The aim was a volume per atom of 24.8 Å³ for PbSe (CsCl type), within 0.1 Å³, by varying the pressure. Calculations used MS-B86bl in VASP. Only 0, 2, 4 and 6 GPa are available as settings for the runs.

Starting at 0 GPa, we obtain 26.6 Å³. It is known that pressure lowers the volume per atom. The result so far was too high, so the next setting was 2 GPa. This gave 25.6 Å³. A straight line through the last two runs reaches the target at about 3.6 GPa. The nearest available setting is 4 GPa, which gives 24.8 Å³. The target is reached at 4 GPa, with 24.8 Å³. In total we made three runs.